Using PBEsol in the unnamed code, we search for the biaxial strain in the (0001) plane at which the density of W5Ge3 (P6_3/mcm) equals 15.26 g/cm³ to within 0.03 g/cm³. We should keep in mind that runs are possible only at 0, +0.75, +1.5 and +2.25 %.

Starting at +1.5 %, we obtain 15.34 g/cm³. We know that stretching a crystal usually lowers its density. With the current value too high, this points us toward +2.25 %, and the run there gives 15.20 g/cm³. The search ends without a setting that hits the target. The results for the neighbouring settings +1.5 % and +2.25 % bracket 15.26 g/cm³, but neither lies within the tolerance. Interpolating linearly between them, the target would be reached at about +1.93 %, while the closest actual result is that of +2.25 %, 15.20 g/cm³.